The following question is considered: at which biaxial strain in the (110) plane is a transverse speed of sound of 7.58 km/s obtained for SiC (zinc blende), within 0.01 km/s? It is answered by calculations with PBEsol in Quantum ESPRESSO 7.5. The settings open to calculation are restricted to 0, +1.5, +3 and +4.5 %.

At 0 %, the first run yields 7.62 km/s.

A value that is too high was obtained in the first run, which used the end point of the range of settings. The remaining settings all lie on one side of it, and +1.5 % is taken next. It gives 7.61 km/s.

The direction of the last step was correct, but its size was too small. At +4.5 %, further along, 7.52 km/s is obtained.

A linear estimate from the last two runs places the target at about +2.5 %. The run is therefore made at +3 %, the nearest available setting, and yields 7.58 km/s.

This is within the tolerance, and the search ends.